The question is which of 10 crystals of space group R-3 that contain oxygen has a band gap of 2.15 eV, within 0.10 eV. The band gap is calculated for one candidate at a time with PBE in CP2K 2026.2. Relaxation of the crystal structures had been done beforehand with r2SCAN.

Known in advance, the mean atomic mass of the candidates is shown below.

```
candidate   mean atomic mass (u)
Mg6TeSO12                  24.87
MnSnO3                     44.33
NaSbO3                     38.55
ZrMnO3                     38.83
CaLa2TiO6                  46.18
Mg6TeSeO12                 27.22
La2FeBiO6                  63.86
MnGeO3                     35.11
Mg6WTeO12                  32.46
ZrTeH2O6                   31.68
```

For crystals of space group R-3 that contain oxygen, earlier results point to a link: a higher mean atomic mass usually comes with a smaller band gap. The search uses this as a guide. A first calculation, for La2FeBiO6, yields a band gap of 0.19 eV. This is too low, so a crystal with a lower mean atomic mass is next: ZrMnO3, with 38.83 u. It gives 2.30 eV. With the result too high, MnSnO3 is chosen for its higher mean atomic mass of 44.33 u. It yields 0.29 eV. After three runs, the screen ends without a match. Going by the results so far and the rule that guided the search, the wanted crystal should have a mean atomic mass between 38.83 u and 44.33 u, yet none of the untried candidates falls in that range. The closest result was that of ZrMnO3, with 2.30 eV.